This search covers 14 crystals that contain fluorine. The target volume per atom is 26.317 Å³, within 0.600 Å³. Candidates are calculated one after the other with PBEsol in VASP 6.6.1. For every candidate, the mean atomic mass is known in advance. It is listed below.

| candidate | structure | mean atomic mass (u) |
|---|---|---|
| BaCaF4 | R-3m | 42.23 |
| Ba2IBrF2 | P2_1/m | 86.58 |
| KCaCO3F | P-6m2 | 22.60 |
| Rb3FeF6 | I4/mmm | 42.62 |
| HfZnO2F2 | R3m | 52.31 |
| Cs2KCrF6 | Fm-3m | 47.09 |
| Na2PtF6 | P-3m1 | 39.45 |
| SrHF | P4/nmm | 35.88 |
| NbPF | Cmmm | 47.63 |
| Cs2IF | P4/mbm | 102.93 |
| AgPbF6 | P-1 | 53.63 |
| Ag3Cl2F | I4/mmm | 68.92 |
| BaMgF4 | R-3m | 39.60 |
| K2NiF6 | Fm-3m | 27.88 |

Guide for the search: in earlier results for crystals that contain fluorine, the volume per atom is mostly larger where the mean atomic mass is higher.

Ag3Cl2F is calculated first. The volume per atom is 18.357 Å³.

Below the target. Next candidate: Ba2IBrF2, with a higher mean atomic mass of 86.58 u. Result: 26.551 Å³.

This is the crystal we were looking for. No further candidate is needed.